## Matching the minimum direct gap to a target across crystals of three elements

Which of 11 crystals of three elements has a minimum direct gap of 3.3 eV, within 0.1 eV? The minimum direct gap is calculated with PBEsol in GPAW, one candidate at a time.

For every candidate, the volume per atom is already available from previous calculations and is listed below.

| candidate | structure | volume per atom (Å³) |
|---|---|---|
| In4SbP3 | I-42m | 27.28 |
| CdPbSe2 | Pmn2_1 | 26.18 |
| TiAg4S4 | I-42m | 20.97 |
| RhSbS | P2_13 | 18.14 |
| Ca3SiSe | P3m1 | 27.79 |
| CaSnO3 | R-3 | 13.32 |
| CsKH2 | R-3m | 26.01 |
| BiSbS3 | Cc | 24.00 |
| Rb2NiF6 | Fm-3m | 16.45 |
| Mg6SeS5 | P3m1 | 23.11 |
| LuCuS2 | P3m1 | 18.84 |

Among crystals of three elements, a larger volume per atom has mostly gone with a smaller minimum direct gap in earlier results, and the search uses this.

First run: Rb2NiF6, giving 1.8 eV.

The result is below the target. We move to a smaller volume per atom and take CaSnO3 (13.32 Å³), which gives 3.4 eV.

It meets the target 3.3 eV, and the search ends with this crystal.